Calculations with HSE06@PBE in GPAW, done one candidate at a time, are used to find which of 8 sheets that contain bismuth has an ionisation energy of 6.5 eV within 0.1 eV. The crystal structures had been relaxed with r2SCAN+D3(BJ) before these calculations. Each candidate's band gap, taken from earlier calculations, is shown in the following table.

| candidate | form | band gap (eV) |
|---|---|---|
| Bi3SbTe6 | 2 layers | 0.924 |
| AgBiCl2O | single layer | 2.576 |
| BiBrO | single layer | 3.369 |
| BiSbI6 | 3 layers | 2.634 |
| Bi2Te3 | 2 layers | 0.980 |
| Bi2S3 | 3 layers | 1.343 |
| BiSb3Se6 | 2 layers | 0.742 |
| BiI3 | single layer | 3.291 |

For sheets that contain bismuth, earlier results show that the ionisation energy is mostly higher where the band gap is larger. This rule guides which candidate comes next. For BiSb3Se6, the first candidate, the calculation gives 5.5 eV. Since the result falls short of the target, AgBiCl2O follows, its band gap being larger at 2.576 eV. The result is 6.0 eV. With the result too low, BiI3 is chosen for its larger band gap of 3.291 eV. It returns 7.0 eV. Joining the two latest results by a straight line points to a band gap of roughly 2.933 eV. BiSbI6, with 2.634 eV, is nearest among those left and yields 6.5 eV. The search ends here, since this crystal meets the target of 6.5 eV.